The question was which of these 10 crystals of space group Pa-3 reaches a bulk modulus of 49.2 GPa, give or take 5.0 GPa. I worked through them one by one with PBE in GPAW 26.7.0.

Earlier calculations give the volume per atom for each candidate, as follows:

```
candidate	volume per atom (Å³)
RuS2	15.02
AlAs	21.65
RuTe2	22.32
RuSe2	17.96
InAs	26.82
ZnS2	17.93
GaAs	22.09
PtAs2	18.56
SnO2	11.44
PdAs2	18.72
```

From what we already know about crystals of space group Pa-3, a lower bulk modulus usually comes with a larger volume per atom. That guided the next pick.

For AlAs, my first calculation, I got 65.5 GPa. Too high. Next I took RuTe2, whose volume per atom is larger (22.32 Å³), and got 114.4 GPa. This didn't follow the rule: RuTe2 took me further from the target. Evidently volume per atom doesn't decide everything, so I continued. As the result is too high, we proceed to InAs, whose volume per atom of 26.82 Å³ is larger. The calculation gives 48.2 GPa. So this is the crystal I was looking for, and I stopped after three runs.